We seek the pressure at which InN (wurtzite) has a mean nearest-neighbour distance of 2.1103 Å, to within 0.0040 Å, and we use PBEsol+D3(BJ) in SIESTA to find it. The calculations cover only the settings 0, 5, 10, 15 and 20 GPa.

At 0 GPa, the starting point, the calculation yields 2.1588 Å. So far the value is too high. Given that pressure usually brings the atoms closer together, the search turns to 5 GPa, where the calculation yields 2.1333 Å. A straight line through the two latest runs meets the target near 9.5 GPa. The closest setting on offer is 10 GPa. It returns 2.1109 Å. The value falls within the tolerance, which concludes the search.

For reference, the next table gathers all of these runs in the sequence in which they were performed.

| pressure (GPa) | mean nearest-neighbour distance (Å) |
|---|---|
| 0 | 2.1588 |
| 5 | 2.1333 |
| 10 | 2.1109 |